# How a crystal with a target minimum direct gap is picked out from crystals of space group I-42m

Here it is shown how one of 14 crystals of space group I-42m can be found with a minimum direct gap within 0.2 eV of 5.7 eV. Each calculation is made with PBEsol in GPAW 26.7.0 and covers a single candidate. A different method, r2SCAN, had been used to relax the crystal structures before these calculations were made. The table below gives the known mean atomic mass of all candidates.

| candidate | mean atomic mass (u) |
|---|---|
| NaCu2SbS4 | 50.01 |
| ZrHf2GeO8 | 54.07 |
| ScTi2AgO6 | 34.46 |
| BeAl2SiAs4 | 48.84 |
| MgBe3O4 | 14.42 |
| TiCdCu2Se4 | 75.41 |
| Zn2GaCuS4 | 49.03 |
| BeAl2SiP4 | 26.87 |
| Ag3AsS4 | 65.85 |
| YTi2AgO6 | 38.85 |
| Zn2GaAgSe4 | 78.03 |
| BeAl2SiN4 | 18.39 |
| BeCd3S4 | 59.31 |
| Ti2InAgO6 | 41.44 |

For crystals of space group I-42m, the mean atomic mass and the minimum direct gap have mostly moved in opposite directions in earlier results: a higher mean atomic mass went with a smaller minimum direct gap. The next candidate is chosen on this basis. To begin with, the minimum direct gap of Ag3AsS4 is calculated. It is 0.4 eV. The result lies below the target. For this reason MgBe3O4 is taken next, as its mean atomic mass is lower (14.42 u). A value of 5.7 eV is obtained. The target, 5.7 eV, is met within the tolerance, so the search ends with this crystal after two runs.